Calculations with rigid-ion Morse in LAMMPS were used to find the strain along [001] under uniaxial stress at which the uniaxial stress of Li4TiO4 (Cmcm) is 1.24 GPa, within 0.10 GPa. Only -1, -0.5, +0.5 and +1 % can be run, and nothing in between.

At +0.5 % the result is 0.62 GPa.

The last value is too low, and more stretching needs more tensile stress. The next setting is therefore +1 %, with a result of 1.24 GPa. This meets the target within the tolerance. Total: two runs.